Here is the search for a work function of 4.814 eV, within 0.060 eV, among 14 films that contain silicon. The work function was calculated for one candidate at a time, with PBEsol in Quantum ESPRESSO.

For each candidate, the mean nearest-neighbour distance is known from earlier work, and I've listed it below.

```
candidate,crystal structure,film,mean nearest-neighbour distance (Å)
HfPdSi(001),Pnma,15.0 Å,2.553
Ca3Sc2Si5(001),–,"10 Å, Sc at the surface",2.677
CaYSi2(001),–,"8 Å, Y at the surface",2.725
PdPtSiGe(100),Pmn2_1,3.6 Å,2.413
TiPdSi2(010),Pmn2_1,11.4 Å,2.490
ZrPtSi2(100),Pmn2_1,8.1 Å,2.525
Ti2NiPtSi2(010),P2_1/m,7.4 Å,2.378
WMoSi4(100),C2/m,11.7 Å,2.549
NiRuSi2(110),P4/mmm,6.2 Å,2.421
Pt2SiGe(010),Pmc2_1,18.0 Å,2.415
LaMnSi(100),P4/nmm,8.0 Å,2.472
Co3Si(0001),P6_3/mmc,5.9 Å,2.411
TiSi(010),Cmmm,22.7 Å,2.616
MnCoSi(001),Pnma,13.6 Å,2.299
```

For films that contain silicon, previous results suggest that where the mean nearest-neighbour distance is larger, the work function is mostly smaller. I let that guide the search.

1. First up was Co3Si(0001), at 5.011 eV.
2. Being above the target, this pointed towards a larger mean nearest-neighbour distance, so I took LaMnSi(100) next, with a mean nearest-neighbour distance of 2.472 Å, and got 2.931 eV.
3. Fitting a straight line to the last two results gives a mean nearest-neighbour distance of 2.417 Å or so for the target. Among the rest, Pt2SiGe(010) is closest at 2.415 Å, and its value came to 4.713 eV.
4. A linear estimate from the last two points suggests a mean nearest-neighbour distance of roughly 2.412 Å. The closest remaining candidate is PdPtSiGe(100) at 2.413 Å, which gave 4.812 eV.

This crystal fits the target, so no further candidates needed checking.